Dependence of the density of Zn2SeS (P3m1) on biaxial strain in the (0001) plane

For Zn2SeS (P3m1), the biaxial strain in the (0001) plane is sought that gives a density of 4.86 g/cm³, with a tolerance of 0.01 g/cm³. All runs use PBEsol in VASP. The available settings are limited to -1.5, -1, -0.5 and 0 %, and each run uses one of these.

The first run is made at 0 % and gives 4.83 g/cm³. At this stage the result is too low, and stretching a crystal usually lowers its density. Setting -0.5 % is therefore run next. It gives 4.86 g/cm³. This is within the tolerance, and the search ends.